The task is to find the biaxial strain in the (001) plane at which FeNiB2 (Pmn2_1) has an in-plane stress of 5.570 GPa, to within 1.000 GPa, using calculations with PET-MAD-S 1.6 in UPET. For this task, the runs have been set up at -2.4, -1.2, +1.2 and +2.4 % and at no other settings.

As a starting point we take −1.2 %, and the result is −5.479 GPa. Since the value is too low and more stretching needs more tensile stress, there is no need to test settings on the other side. The next run, at +1.2 %, produces 5.446 GPa. Since the value now falls within the tolerance, no further runs are needed, and the search finishes after two runs.